Using GPAW 26.7.0 with WC, we search for the thickness of a film with (100) faces at which WMoSi4 (C2/m) has a density of states near the Fermi level of 0.46 states/eV per atom, to within 0.04 states/eV per atom. Before these calculations, all structures had been relaxed with PBE. Runs can be done at 3.9, 7.9, 11.8 and 15.8 Å, but not at any setting in between or beyond.

A first calculation at 7.9 Å yields 0.56 states/eV per atom. That is too high, and one run does not show which way to go, so a second run is made at 11.8 Å. It gives 0.44 states/eV per atom. That meets the target of 0.46 states/eV per atom. The search is complete after two runs.